Search over pressure for a set band gap of Si7Ge8Sn (P-4m2)

The question is which pressure brings the band gap of Si7Ge8Sn (P-4m2) to 0.238 eV, within 0.008 eV. Calculations with PBE in GPAW answer it. Runs are possible only at 0, 2, 4 and 6 GPa.

First setting: 0 GPa. Result: 0.343 eV. The first setting lay at the edge of the range. The resulting value was too high. The search could only continue in one direction. It continued with 2 GPa. The value there is 0.297 eV. Fitting a straight line to the last two points puts the target at about 4.6 GPa. The run at 4 GPa, the nearest option, gives 0.253 eV. The direction was right, the step too short. So the search continues to 6 GPa. The result is 0.212 eV. No available setting hits 0.238 eV within the tolerance. The target lies between the results for 4 GPa and 6 GPa. The closest is 4 GPa, with 0.253 eV. Interpolating linearly between 4 GPa and 6 GPa gives about 4.7 GPa.